Which of 13 crystals that contain nitrogen has a maximum atomic spin moment of 1.1 μB, within 0.1 μB? The maximum atomic spin moment is calculated for one candidate at a time with WC in FLEUR. The structures used here had first been relaxed with PBE.

Earlier calculations give the density of states near the Fermi level of each candidate:

```
candidate  structure  DOS within 0.2 eV of the Fermi level (states/eV per atom)
Ti4CrN5         R-3m                                                      0.436
Nb3VN4         Pm-3m                                                      0.573
ZrHfCr2N4       Cmmm                                                      0.358
TiCrN2        P4/mmm                                                      0.363
TiMoN2          P3m1                                                      0.559
TiW3CN3         P3m1                                                      0.492
Zr2VN3        I4/mmm                                                      0.538
TiCr4CN4        P3m1                                                      0.727
Cr2CN          P-3m1                                                      0.894
HfCr2AlN4       P2/m                                                      0.174
HfCrCN        P4/mmm                                                      0.453
ZrHfCr2N4       P2/m                                                      0.231
Zr2HfVN4        P4mm                                                      0.513
```

Among crystals that contain nitrogen, a higher density of states near the Fermi level has mostly gone with a smaller maximum atomic spin moment in earlier results, and the search uses this.

We begin with TiCrN2. Its maximum atomic spin moment comes out as 2.3 μB.

Since the value exceeds the target, Nb3VN4 follows, with a higher density of states near the Fermi level of 0.573 states/eV per atom. It yields 1.1 μB.

This result lies within the tolerance, which identifies the crystal being searched for.